For La3Tl (Cu3Au type), we searched for the biaxial strain in the (001) plane at which the volume per atom equals 31.00 Å³ to within 0.03 Å³, using PBEsol as implemented in VASP. Runs could be performed only at 0, +0.5, +1 and +1.5 %.

We started at 0 %, which gives 30.68 Å³. Our value is too low. We know that stretching a crystal usually gives it more volume, so the next setting to try is +0.5 %, and it yields 30.80 Å³. Fitting a straight line to the last two points gives an estimate of about +1.33 %. The next run is at the nearest available setting, +1.5 %, and gives 31.06 Å³. With the target between the values at +0.5 % and +1.5 %, the next setting is +1 %, between the two, giving 30.92 Å³. No available setting meets the tolerance. The results for +1 % and +1.5 %, which are neighbours, bracket the target of 31.00 Å³, and of the two, +1.5 % comes closest with 31.06 Å³. Linear interpolation puts the target at about +1.29 %.

All of the runs described in this section are summarized below, in the sequence in which they were performed.

```
strain (%),volume per atom (Å³)
0,30.68
0.5,30.80
1.5,31.06
1,30.92
```